Tuning the volume per atom of LuScTa2O8 (P2) by strain along [001] under uniaxial stress

Target: volume per atom of 12.451 Å³ for LuScTa2O8 (P2), within 0.010 Å³. Setting to vary: strain along [001] under uniaxial stress. Calculations with PET-OMat-S in UPET. Settings are limited to -1.5, 0, +1.5 and +3 %. Other values cannot be run.

First run at 0 %: 12.297 Å³. The result is too low. From physics, stretching a crystal usually gives it more volume. So the search goes to +1.5 %. It gives 12.374 Å³. By a straight line through the last two points, the target lies at about +3.0 %. The run at +3 %, the closest setting available, gives 12.449 Å³. The result is within the tolerance. The search is finished after three runs.